The question is this. At which biaxial strain in the (0001) plane does the density of TiSnSe2S2 (P3m1) reach 4.636 g/cm³, within 0.006 g/cm³? We answer it with calculations using rVV10 in the unnamed code. Not every setting can be computed. The runs are limited to -1, -0.5, 0, +0.5 and +1 %.

The search begins at +0.5 %, and this run gives 4.578 g/cm³. Here the result is too low. Since stretching a crystal usually lowers its density, we can tell where to look rather than guess. The next run uses -0.5 %, and it yields 4.634 g/cm³. That is close enough to 4.636 g/cm³, and we can stop here.